Search among films that contain oxygen for a given ionisation energy

Aim: find which of 14 films that contain oxygen has an ionisation energy of 7.41 eV, within 0.20 eV. The ionisation energy is calculated with PBE0@PBE in GPAW, one candidate at a time. These calculations start from structures relaxed with another method, PBEsol. Table: band gap for each candidate, from earlier calculations.

| candidate | crystal structure | film | band gap (eV) |
|---|---|---|---|
| Al2O3(0001) | – | 9 Å, Al at the surface | 7.3 |
| Y2O3(0001) | R-3c | 7.5 Å | 5.0 |
| YNbO4(001) | P2_1 | 15.8 Å | 4.5 |
| ZrO2(001) | P2_1/c | 5.2 Å | 6.6 |
| Ba2PbO4(001) | I4/mmm | 6.6 Å | 3.3 |
| Zn3CdO4(010) | Cm | 6.6 Å | 3.4 |
| AlInO3(10-10) | P6_3/mmc | 11.3 Å | 3.7 |
| BaSeO3(010) | P2_1/m | 8.5 Å | 5.8 |
| ZnO(001) | rock salt | 10.7 Å | 3.3 |
| CaSO4(110) | F-43m | 6.0 Å | 7.6 |
| AgAsO2(001) | C2 | 18.9 Å | 4.2 |
| SiGeO4(001) | P2_1/c | 9.4 Å | 5.1 |
| AlNO4(100) | P2_1 | 3.9 Å | 7.9 |
| NaTaO3(11-20) | R3c | 8.2 Å | 5.4 |

For films that contain oxygen, earlier results link band gap and ionisation energy. A larger band gap mostly comes with a higher ionisation energy. The choice below follows this.

The first candidate, Ba2PbO4(001), gives 5.10 eV. The last result is too low, so the search moves to a larger band gap. BaSeO3(010) (5.8 eV) gives 7.36 eV. This crystal meets the target. The search is complete.